For BaZnSO (Cmcm), the biaxial strain in the (100) plane is varied until the band gap reaches 4.311 eV within 0.010 eV. Each run is a PBE0@PBE calculation in GPAW. For the crystal structures, a prior relaxation with PBEsol was used. At present, the runs are limited to 0, +1.2, +2.4 and +3.6 %.

A first calculation at 0 % yields 4.159 eV.
Starting from an end of the range produced a value that was too low, so all remaining candidates lie on one side. Next in line is +1.2 %, with a result of 4.241 eV.
A straight line through the last two runs reaches the target at about +2.2 %. The nearest available setting is +2.4 %, which gives 4.307 eV.
Since this lies within the tolerance of the target, no further runs are needed.